Task: find the shear strain between [100] and [001] at which the minimum direct gap of ScInN2 (P4/mmm) reaches 1.458 eV, within 0.006 eV. Calculations with G0W0@PBE in ABINIT. Relaxation was done separately, with PBEsol. Runs are available only at 0, +1.12, +2.25 and +3.38 %.

At 0 %: 1.479 eV.

Result of the first run is above the target. That run already sat at the limit of the range, so the search can only move one way. +2.25 % gives 1.414 eV.

From a linear fit to the last two runs, target near +0.7 %. Closest setting +1.12 % gives 1.458 eV.

The result is close enough to 1.458 eV. Search ends.